# Choosing the pressure at which CdSe (zinc blende) attains a required minimum direct gap

At which pressure does the minimum direct gap of CdSe (zinc blende) reach 0.581 eV, to within 0.007 eV? Calculations with PBEsol in Quantum ESPRESSO 7.5 are used to find out. Runs are possible at 0, 1.5, 3 and 4.5 GPa and at no other settings.

At 0 GPa, the starting point, the result is 0.445 eV. With the first run already at an end of the range and its value too low, there was just one direction left to go. Moving that way to 3 GPa gave 0.540 eV. Drawing a straight line through the last two results, we expect the target at about 4.3 GPa. The nearest setting we can use is 4.5 GPa. It gives 0.580 eV. This is within the tolerance of the target, and the search is complete.